The target is a volume per atom of 31.852 Å³ for Te (Pm-3m), within 0.090 Å³. The setting to vary is the biaxial strain in the (001) plane. Each run uses LDA in VASP 6.6.1. The available settings are -2, -1, 0, +1 and +2 %. No others can be used.

At 0 %, the first run yields 30.958 Å³.

The value so far is too low. We know that stretching a crystal usually gives it more volume. The next setting is therefore +1 %. It gives 31.384 Å³.

A straight line through the last two runs reaches the target at about +2.1 %. The nearest available setting is +2 %. It gives 31.885 Å³.

This is close enough. The search is complete after three runs.

The runs are summarized in the following table. They appear in the order in which they were carried out.

```
strain (%),volume per atom (Å³)
0,30.958
1,31.384
2,31.885
```